The study seeks the biaxial strain in the (0001) plane at which WMoO4 (P-6m2) has a minimum direct gap of 1.363 eV, within 0.010 eV. We run optB88-vdW in SIESTA to find it. Runs are available at -3, -2, -1 and 0 % and at no other setting.

The first run, at 0 %, gives 1.236 eV. The opening run at the edge of the range returns a value below the target. That leaves settings on one side only, and -1 % comes next, with a result of 1.292 eV. The last two runs define a straight line that hits the target at about -2.3 %. We calculate at the nearest available setting, -2 %, which gives 1.357 eV. With this the search reaches 1.363 eV within the tolerance and stops.